# Crystals that contain copper with a given elastic constant C12

Which of 12 crystals that contain copper has an elastic constant C12 of 90.1 GPa, within 2.0 GPa? The elastic constant C12 is calculated for one candidate at a time with WC in SIESTA.

Earlier calculations give the following volumes per atom for the candidates.

```
candidate     structure  volume per atom (Å³)
Ga3CuP2Se2        P-4m2                 21.33
CuAuI2             P3m1                 30.44
ScInCu2O4         P-3m1                 13.22
GaCuTe2           I-42d                 27.58
ZnCu2SiS4           I-4                 17.70
CuAg3        Cu3Au type                 15.58
CuAsS2             P3m1                 18.11
CuI         zinc blende                 26.30
CuO            P4_2/mmc                 10.74
TlCuS2            P-4m2                 22.30
GaCuSe2           I-42d                 22.15
LaCu2            P6/mmm                 19.95
```

In earlier results for crystals that contain copper, those with a larger volume per atom mostly showed a lower elastic constant C12. Candidates are chosen with this in mind.

The first candidate, TlCuS2, gives an elastic constant C12 of 36.7 GPa. Too low, so the search turns to a smaller volume per atom, choosing CuO (10.74 Å³), which gives 91.4 GPa. This crystal meets the criterion, and the search concludes after two runs.